# Change in volume per atom among sulfur-doped crystals

Which of 14 sulfur-doped crystals has a change in volume per atom of 3.5 %, within 0.2 %? The change in volume per atom is calculated with SevenNet-0+D3(BJ) in SevenNet 0.13.0, one candidate at a time.

The table below lists the distance to the site's neighbours of every candidate, taken from earlier calculations.

| candidate | crystal structure | defect | mean distance to neighbours (Å) |
|---|---|---|---|
| Sb4Te5Se | R3m | S-doped, cell of 40 atoms | 2.732 |
| Cu2GeO4 | I4_1/amd | S-doped, cell of 28 atoms | 2.173 |
| InSe | R3m | S-doped, cell of 28 atoms | 2.537 |
| BiSe | P-3m1 | S-doped, cell of 36 atoms | 2.767 |
| Si3N4 | P31c | S-doped, cell of 28 atoms | 2.137 |
| Si3Ge3N8 | Pm | S-doped, cell of 28 atoms | 2.147 |
| Sn3N4 | P31c | S-doped, cell of 28 atoms | 2.520 |
| Bi6TeSe5 | P3m1 | S-doped, cell of 36 atoms | 2.761 |
| HfSe2 | CdI2 type | S-doped, cell of 27 atoms | 2.536 |
| AlIn2N3 | P3m1 | S-doped, cell of 36 atoms | 2.430 |
| TiO2 | P4_2/mnm | S-doped, cell of 24 atoms | 2.289 |
| Sb2TeSe2 | R3m | S-doped, cell of 35 atoms | 2.922 |
| HfSn3O8 | C2/m | S-doped, cell of 24 atoms | 2.367 |
| CsCl | rock salt | S-doped, cell of 32 atoms | 3.351 |

Earlier results show a trend for sulfur-doped crystals. Those whose distance to the site's neighbours is larger mostly have a smaller change in volume per atom, and this guides the selection. For S-doped BiSe, the first candidate, the change in volume per atom comes out at -0.5 %. Since the value is below the target, the next candidate has a smaller distance to the site's neighbours: S-doped Si3N4 at 2.137 Å, giving 3.6 %. The target of 3.5 % is reached with S-doped Si3N4, at 3.6 %, after two runs.